Which crystal, of 13 crystals that contain phosphorus, reaches a band gap of 2.1 eV, within 0.3 eV? Candidates are calculated singly with mBJ in VASP. Structures had been relaxed with PBE before these calculations. Known mean atomic mass of the candidates:

```
candidate   structure  mean atomic mass (u)
In4As3P         I-42m                 89.38
Al2In2AsP3       Amm2                 56.43
Li3PS4          I-42m                 22.50
Ga6P5N           C222                 48.93
Al2SbP             Cm                 51.67
TaNbP2             C2                 83.95
La2PN          P4/mmm                 80.70
TaNb3As2P2         Cm                 83.93
AlP3O9             Cc                 20.30
AlIn5P6            Pm                 65.58
In2SbP             Cm                 95.59
Li3PO4           Pnma                 14.47
AlGa2AsP2        P3m1                 50.55
```

Earlier results for crystals that contain phosphorus suggest that a higher mean atomic mass usually comes with a smaller band gap. The search uses this.

The first candidate is TaNb3As2P2, with a band gap of 0.0 eV. That is too low, so the next candidate has a lower mean atomic mass: AlIn5P6, at 65.58 u. It gives 1.7 eV. A straight line through the last two results puts the target at a mean atomic mass of about 61.26 u. Al2In2AsP3 comes nearest among those left, at 56.43 u, and gives 2.1 eV. The result lies within the tolerance, so this is the crystal being sought.